# Selecting from crystals that contain barium by volume per atom

We look for a crystal with a volume per atom of 38.7 Å³ within 0.9 Å³ among 12 crystals that contain barium. Each candidate gets its own r2SCAN calculation in the unnamed code. For each candidate, the mean atomic mass is already known:

| candidate | mean atomic mass (u) |
|---|---|
| Ba2BiSb2 (Immm) | 145 |
| BaTe (WC type) | 132 |
| Ba2SeO (P4/mmm) | 92 |
| BaS3 (P-42_1m) | 58 |
| Ba2SeO (R-3m) | 92 |
| BaOs3 (Cu3Au type) | 177 |
| BaH2 (P6_3/mmc) | 46 |
| BaHCl (P4/nmm) | 58 |
| BaMg2FeH8 (P-3m1) | 21 |
| Ba2TeS (P4/mmm) | 109 |
| BaAu2H2 (P6/mmm) | 107 |
| Ba2SeS (R-3m) | 96 |

Earlier results for crystals that contain barium show that those with a higher mean atomic mass mostly have a larger volume per atom. We use this to guide the choice.

First we compute BaS3 and find a volume per atom of 25.2 Å³.

Too low, so we turn to a higher mean atomic mass and pick Ba2TeS (109 u). The result is 39.0 Å³.

This meets the target 38.7 Å³, so this crystal is the one we look for. The search ends after two runs.